Matching a wanted ionisation energy within a set of films with (100) faces

The question was which of 12 films with (100) faces had an ionisation energy of 4.1 eV, within 0.1 eV. The ionisation energy was calculated with PBEsol in the unnamed plane-wave code, one candidate at a time. Earlier calculations had already given the band gap for every candidate. These values are collected below.

| candidate | crystal structure | film | band gap (eV) |
|---|---|---|---|
| In2CuAgS4(100) | I-4 | 11.2 Å | 0.989 |
| Cd3Hg2SeS4(100) | I-4m2 | 4.2 Å | 1.450 |
| Ga5AsP3N(100) | Imm2 | 3.8 Å | 0.574 |
| YTaO4(100) | P2_1 | 5.1 Å | 2.970 |
| AlCu2BS4(100) | I-4 | 7.6 Å | 0.988 |
| InTlS2(100) | I4/mcm | 11.6 Å | 0.949 |
| SrTiO3(100) | I4/mcm | 5.5 Å | 3.185 |
| Ca2SnO4(100) | Pbam | 14.3 Å | 1.845 |
| Ag3PSe4(100) | Pmn2_1 | 7.8 Å | 1.368 |
| Sr2ZrHfO6(100) | I4/m | 8.6 Å | 3.675 |
| AlGa4Bi5(100) | Imm2 | 9.0 Å | 0.164 |
| Mg4ZnO5(100) | C2/m | 12.9 Å | 0.247 |

Earlier results for films with (100) faces had shown that those with a larger band gap mostly had a higher ionisation energy, and this guided the choice.

The first candidate was Cd3Hg2SeS4(100), whose ionisation energy came out at 5.5 eV. The result exceeded the target, and a candidate with a smaller band gap was chosen, AlGa4Bi5(100) at 0.164 eV. This gave 4.1 eV. This result met the target of 4.1 eV within the tolerance, so the crystal sought had been identified after two runs.